Search among crystals of three elements for a crystal with a set maximum zone-centre phonon frequency without LO shift

The question addressed is which of 15 crystals of three elements has a maximum zone-centre phonon frequency without LO shift of 426.26 cm⁻¹, within 20.00 cm⁻¹. The maximum zone-centre phonon frequency without LO shift is calculated one candidate at a time with PET-MAD-S 1.6 in UPET 0.3.1.

Earlier calculations provide the volume per atom of every candidate, as shown below.

```
candidate,volume per atom (Å³)
HfTaSi2 (P2_1/m),15.864
W4MoN5 (P-6m2),10.120
Li4CdP2 (R-3m),19.180
TaNbSi2 (P-6m2),20.795
InCuTe2 (P3m1),30.230
Si3Sn4C (P3m1),24.706
Li2ZnAl (Heusler),14.671
Na6ZnGa2 (R-3m),26.172
V4SiC3 (P6_3/mmc),10.104
ZrTiO4 (P-4m2),10.615
AlWO4 (C2/m),9.909
WSiGe (Cmmm),14.199
CdCuGe (Ima2),16.799
LiZnN (half-Heusler),9.634
YPd2Si2 (I4/mmm),16.923
```

Among crystals of three elements, a larger volume per atom has mostly been found together with a lower maximum zone-centre phonon frequency without LO shift in earlier results. The choice of the next candidate is guided by this.

A first calculation was made for ZrTiO4, giving 682.27 cm⁻¹. Since the result was too high, Li4CdP2 was chosen next for its larger volume per atom of 19.180 Å³. A value of 414.69 cm⁻¹ was obtained. Since this crystal meets the target, it is taken as the result of the search, which required two runs.